This page records a search for the strain along [11-20] under uniaxial stress at which the mean nearest-neighbour distance of TaB2 (P6/mmm) comes to 1.9813 Å, with a tolerance of 0.0007 Å. All runs use PBEsol in VASP. The set of possible runs is fixed: 0, +1.2, +2.4 and +3.6 %.

We start at 0 %, which gives 1.9968 Å. The first setting tried sits at the edge of the range, and the result was too high. Only settings on one side are left to try. +1.2 % comes next and yields 1.9926 Å. A straight line through the last two runs reaches the target at about +4.4 %. The nearest available setting is +3.6 %, which gives 1.9818 Å. That is close enough to the target of 1.9813 Å, and the search stops after three runs.